# Screening of crystals of space group R3m for a target minimum direct gap

Among 11 crystals of space group R3m, a crystal with a minimum direct gap of 0.7 eV, within 0.1 eV, was sought. The minimum direct gap was calculated for one candidate at a time with HSE06 in the unnamed code. Atomic positions and cell parameters were taken from earlier relaxations with PBE.

Known values of the mean atomic mass for the candidates are as follows.

| candidate | mean atomic mass (u) |
|---|---|
| KBrO3 | 33 |
| Ca2Zn3Te3Se2 | 82 |
| ZnHgTeSe | 118 |
| GaInSbP | 84 |
| InGaZnO4 | 45 |
| Ga4SbAsP2 | 67 |
| Al2AsP | 40 |
| Ga2In3N5 | 55 |
| GaIn4P5 | 68 |
| Zn2In2CdO6 | 52 |
| In4CdAs4S | 90 |

Among crystals of space group R3m, a higher mean atomic mass has mostly gone with a smaller minimum direct gap in earlier results, and the selection was made accordingly.

The first candidate is Al2AsP, with a minimum direct gap of 2.9 eV. This is above the target, so a crystal with a higher mean atomic mass was chosen next: Ca2Zn3Te3Se2, whose mean atomic mass is 82 u. It gives 1.4 eV. Since the value exceeds the target, In4CdAs4S was taken next because of its higher mean atomic mass of 90 u. The result is 0.3 eV. The linear estimate from the last two results is a mean atomic mass of about 87 u. The closest remaining candidate is GaInSbP, with 84 u, and it yields 0.5 eV. The search ended without a match. From the results obtained and the selection rule, the target crystal is expected to have a mean atomic mass between 82 u and 84 u, but none of the untried candidates falls in this interval. The closest value was obtained for GaInSbP, at 0.5 eV.